The aim is to locate the pressure for which the volume per atom of Si2GeSn (P3m1) comes to 23.174 Å³ within 0.060 Å³, using LDA+SOC in the unnamed code. Only 0, 1, 2 and 4 GPa are available as settings for the runs.

At 4 GPa, the first result is 22.301 Å³. At this point the result is too low. We know that pressure lowers the volume per atom, so the search moves to 1 GPa, and that run gives 23.134 Å³. That is within the tolerance of the target, so the search stops here.